**The Young's modulus across crystals that contain phosphorus and the search for a chosen value**

Calculations with WC in SIESTA 5.4.2 are used to search 10 crystals that contain phosphorus for one whose Young's modulus comes to 100 GPa, allowing a deviation of 2 GPa, with one candidate calculated at a time. As a starting point, the table below collects the volume per atom of each candidate, as obtained in earlier calculations.

```
candidate,volume per atom (Å³)
GaAlP2 (P-4m2),20.640
GaInP2 (P-4m2),23.113
GaP (zinc blende),20.513
NbP (I4_1md),15.714
In3SbP2 (I-4m2),28.724
ZnAlPSe (R3m),21.741
SrCaPCl (P4/mmm),26.400
Li3P (P6_3/mmc),14.844
AlInSbP (P-4m2),27.437
Al3InP4 (P-43m),21.896
```

Previous results for crystals that contain phosphorus suggest an opposing trend: where the volume per atom is larger, the Young's modulus is mostly lower, and the search draws on this.

1. The first candidate is In3SbP2, and its Young's modulus is calculated to be 68 GPa.
2. With the value too low, the next choice is SrCaPCl, which has a smaller volume per atom of 26.400 Å³ and gives 75 GPa.
3. This falls short of the target, and the search therefore turns to a crystal with a smaller volume per atom, namely GaInP2 (23.113 Å³). Its result is 99 GPa.

With this result, the crystal in question is identified as the one that was sought, after three runs in total.